## Setting the band gap of ZnTe (P6_422) by varying the biaxial strain in the (11-20) plane

We look for the biaxial strain in the (11-20) plane that brings the band gap of ZnTe (P6_422) to 0.872 eV, allowing a tolerance of 0.003 eV. The calculations use HLE17 in VASP 6.6.1. Note for reference: the atomic positions and cells were relaxed with HSE06 before these calculations were run. Calculations are available only at -3.6, -2.4, -1.2 and 0 %, so the answer has to be one of these settings.

A first calculation at 0 % yields 0.880 eV. Starting from the end of the range gave a value that was too high. That leaves settings on one side only. With -1.2 % the result is 0.873 eV. The result is therefore acceptable and no further runs are needed.